At which biaxial strain in the (001) plane does the mean nearest-neighbour distance of Al4NiCu2Pt (Pmmm) reach 2.538 Å, within 0.001 Å? I answer this with PBEsol calculations in VASP 6.6.1. I can run calculations only at the following settings: -2, -1, 0, +1 and +2 %.

Starting at +1 %, I get 2.551 Å. My current result is too high, and stretching a crystal usually moves its atoms apart. I therefore chose 0 % and obtained 2.545 Å. The linear estimate from the last two runs is about -1.2 %. I run the closest setting, -1 %, and get 2.540 Å. That moved toward the target without reaching it. The next run is further on, at -2 %, and gives 2.538 Å. This result lies within the tolerance of the target, and I stop after four runs.